Which of 13 crystals that contain oxygen has a band gap of 1.99 eV, within 0.20 eV? To answer this, we run r2SCAN calculations in the unnamed plane-wave code, one candidate at a time.

The following table shows the formation energy of the candidates, which earlier calculations provide.

```
candidate	formation energy (eV/atom)
Zn2AlAgS2O2 (Fmm2)	-1.3204
Ta2NbAsO10 (Pm)	-2.4481
Mg2HfSnO6 (R3)	-2.8722
Zr2N2O (I4/mmm)	-2.3576
In2Si2O7 (Fd-3m)	-2.4010
YNbO4 (P-4m2)	-3.2167
BaWO4 (I4_1/a)	-2.8761
LuGa3O6 (R3)	-2.4634
Ba2SrZr3O9 (Cmmm)	-3.5810
K2IrMoO6 (P4/mmm)	-1.7029
Y2GaInO6 (P-6m2)	-2.9080
MgTiGeSnO6 (R3)	-2.2635
Zn2SnO3 (P3m1)	-1.3335
```

The choice follows a trend from earlier results. In crystals that contain oxygen, the band gap is mostly smaller when the formation energy is higher. Our first calculation treats LuGa3O6 and gives a band gap of 3.60 eV. This is above the target, so we pick a crystal with a higher formation energy next: K2IrMoO6, with a formation energy of -1.7029 eV/atom. It gives 0.00 eV. A linear estimate from the last two results points to a formation energy of about -2.1233 eV/atom. MgTiGeSnO6 comes closest among those left, with -2.2635 eV/atom, and gives 1.58 eV. Drawing a straight line through the last two points, we find the target at a formation energy of roughly -2.4090 eV/atom. We choose In2Si2O7, whose formation energy of -2.4010 eV/atom lies closest, and obtain 2.68 eV. We fit a straight line to the last two results and obtain a formation energy of about -2.3148 eV/atom for the target. The closest remaining candidate, Zr2N2O with -2.3576 eV/atom, gives 2.04 eV. That is close enough to 1.99 eV, and the search ends with this crystal.